Using PBEsol in Quantum ESPRESSO, I look for the biaxial strain in the (001) plane at which the birefringence of SrCl2 (fluorite) equals 0.0046, within 0.0006. You can choose among -2, -1, 0, +1 and +2 %, since these are the settings at which runs can be done.

I begin with 0 %, which yields 0.0000. Too low, but from one point I do not know which way to move. A second run at +1 % gives -0.0026. Drawing a straight line through the last two results, I expect the target near -1.8 %. I run the closest available setting, -2 %, and get 0.0057. The target lies between the results at -2 % and 0 %, so I try -1 %, which lies between them. It gives 0.0026. No setting reaches the target within the tolerance. The neighbouring settings -2 % and -1 % give results on either side of 0.0046, but neither is close enough. The closest is -2 %, with 0.0057. A straight line between the two results reaches 0.0046 at about -1.6 %.